## A search through crystals of space group I4_1/a for a specific linear thermal expansion coefficient at 300 K

To find which of 12 crystals of space group I4_1/a has a linear thermal expansion coefficient at 300 K of 14 ×10⁻⁶/K within 1 ×10⁻⁶/K, I calculated the linear thermal expansion coefficient at 300 K for one candidate at a time with PET-OMAD-S in UPET 0.3.1. From earlier calculations we already know the bulk modulus of each candidate:

```
candidate,bulk modulus (GPa)
HfSiO4,246.51
ZrGeO4,217.73
MoPbO4,70.13
BiPO4,142.52
InAsO4,151.15
BaMoO4,59.75
BiAsO4,132.05
GeSnO4,187.95
ZrSiO4,235.28
CaMoO4,81.23
SrWS4,37.40
BaWO4,60.34
```

Among crystals of space group I4_1/a, a higher bulk modulus has mostly gone together with a smaller linear thermal expansion coefficient at 300 K in earlier results, and we can use that to pick candidates.

For BiAsO4, the first one tried, the linear thermal expansion coefficient at 300 K is 10 ×10⁻⁶/K.

To bring the value up, the next candidate needs a lower bulk modulus. That is BaWO4, with 60.34 GPa, which gives 12 ×10⁻⁶/K.

We are below the target, so I chose SrWS4, which has a lower bulk modulus (37.40 GPa). The calculation gives 16 ×10⁻⁶/K.

The linear estimate through the last two runs is a bulk modulus near 48.87 GPa. The best match left is BaMoO4, with 59.75 GPa, giving 14 ×10⁻⁶/K.

So this crystal is the one, found after four runs.